The pressure at which K2Li2AsBr (R3m) attains a given density

At what pressure does the density of K2Li2AsBr (R3m) come to 2.102 g/cm³, within 0.010 g/cm³? This is settled by calculations with r2SCAN in the unnamed plane-wave code. Runs could be performed at 0, 0.5, 1 and 2 GPa and at no other settings.

The search starts at 2 GPa, which gives 2.281 g/cm³.

It is known that pressure raises the density. As the current value is too high, the next run uses 1 GPa and gives 2.168 g/cm³.

A straight line through the last two runs reaches the target at about 0.42 GPa. The nearest available setting, 0.5 GPa, gives 2.104 g/cm³.

The result meets the target of 2.102 g/cm³ within the tolerance, so the search stops here.